For LiGaSiO4 (C2/m), the volume per atom depends on the pressure. The aim is to find the setting that gives 8.846 Å³ within a tolerance of 0.030 Å³, and PET-MAD-S 1.6+D3(BJ) calculations in UPET are used for this. It is assumed that runs are possible at 0, 4, 8 and 12 GPa and at no other settings.

A first run is made at 0 GPa, and a value of 9.285 Å³ is obtained. The next setting is fixed by the observation that pressure lowers the volume per atom. As the present value is too high, the run is made at 4 GPa. It gives 9.042 Å³. From a linear estimate based on the last two results, the target should be reached near 7.2 GPa. The run is therefore made at 8 GPa, the closest setting available, and 8.829 Å³ is obtained. The required value, 8.846 Å³, is reproduced within the tolerance, and the search is concluded.